Control of the longitudinal speed of sound of RbI (rock salt) by the share of I replaced by F

For RbI (rock salt), we search for the share of I replaced by F that gives a longitudinal speed of sound of 2.80 km/s, within 0.06 km/s, using PBEsol as implemented in Quantum ESPRESSO. We compute this quantity only at 0, 25, 50, 75 and 100 %.

The first run, at 100 %, gives 3.50 km/s. The search starts at one end of the range, where the value turns out too high. The remaining settings all lie on one side, and the run with 50 % returns 2.61 km/s. The runs at 50 % and 100 % enclose the target. A run at 75 %, in between, gives 2.90 km/s. Between 50 % and 75 %, two adjacent settings, the result passes through the target of 2.80 km/s without either run landing within the tolerance. The better of the two is 75 %, at 2.90 km/s. A linear estimate puts the crossing at roughly 66 %.